Screening crystals that contain oxygen for one particular volume per atom

The task is to find, among 16 crystals that contain oxygen, one with a volume per atom of 12.47 Å³, give or take 0.30 Å³. Each candidate is calculated in turn with MACE-MPA-0 in MACE.

The mean atomic mass of each candidate is known in advance, as the table shows:

| candidate | structure | mean atomic mass (u) |
|---|---|---|
| RuO3 | P6_322 | 37 |
| GaInSiO4 | C2/m | 40 |
| Zn2HgO3 | C2 | 63 |
| HfCdB2O6 | R-3 | 41 |
| Sr2GaSbO6 | Fm-3m | 46 |
| K5Li3O4 | P-43m | 23 |
| Nb3VO8 | Pmmm | 38 |
| TiSi2O6 | C2/c | 22 |
| GaPO4 | Pmc2_1 | 27 |
| Ba2ScBiO6 | Fm-3m | 62 |
| LiTi2O4 | Imm2 | 24 |
| TeO2 | P2_12_12_1 | 53 |
| Li3NbCu4O8 | C2/m | 31 |
| ScAgSO | P3m1 | 50 |
| Sc2AlBiO6 | R32 | 42 |
| KNaPd4O6 | R3m | 49 |

In earlier results for crystals that contain oxygen, those with a higher mean atomic mass mostly had a larger volume per atom. This rule shapes which candidate comes next.

The search opens with Li3NbCu4O8. Its volume per atom is 10.08 Å³. This is below the target. A candidate with a higher mean atomic mass should help, and Sc2AlBiO6 has one, at 42 u. Its result is 12.68 Å³. That makes this crystal the answer. It took two runs to find it.